The target is a pressure of 1.2 GPa for Bi (diamond), within 0.3 GPa. I varied the volume per atom and calculated each setting with revPBE in VASP. I can only run it at 43.77, 45.76, 47.749, 51.729 and 55.708 Å³.

Starting at 45.76 Å³, I got 2.6 GPa. Right now the value is too high. Since a smaller volume means a higher pressure, I moved to 51.729 Å³. The value there is −1.0 GPa. Drawing a straight line through the last two points puts the target near 48.1 Å³. The nearest setting I can use is 47.749 Å³. It gives 1.1 GPa. This is close enough to 1.2 GPa. The search ends after three runs.